Matching a wanted density among crystals that contain cobalt

The search covers 9 crystals that contain cobalt. The goal is a density of 5.28 g/cm³, within 0.20 g/cm³. One by one, candidates get a PBE calculation in VASP. The table below gives the mean atomic mass of each candidate, which is known in advance.

| candidate | mean atomic mass (u) |
|---|---|
| TaAlCoRu (P4mm) | 92 |
| CoPd2RuSi8 (P2/m) | 50 |
| CoMoSi4 (P4/mmm) | 45 |
| CoNi2Pd (P-6m2) | 71 |
| Li4Co3RuO8 (R-3m) | 27 |
| CoPt3Si8 (R-3m) | 72 |
| AlCo3 (P-3m1) | 51 |
| CoNi6PtSi4 (Pm) | 60 |
| Co2NiIrAs2 (P-62m) | 86 |

For crystals that contain cobalt, earlier results point one way. When the mean atomic mass is higher, the density is mostly higher too. That helps decide which candidate to try. The search begins with Co2NiIrAs2. The calculation gives 10.90 g/cm³. To bring the value down, we need a lower mean atomic mass. Li4Co3RuO8 has 27 u and gives 5.22 g/cm³. This crystal is the one that was sought, and the search stops.